The pressure is sought at which the mean nearest-neighbour distance of Cs2Pb2Br3Cl3 (P-4m2) comes to 3.084 Å, within 0.007 Å. The mean nearest-neighbour distance is calculated with r2SCAN in the unnamed plane-wave code. Restriction: the setting is limited to 0, 1, 2 and 4 GPa.

Run 1 (0 GPa): 3.120 Å. It is known that pressure usually brings the atoms closer together. With the value too high, the search moves to 1 GPa, which gives 3.080 Å.

That meets the target of 3.084 Å within the tolerance, so no further run is needed. Interpolation between the runs places exactly 3.084 Å at about 0.90 GPa.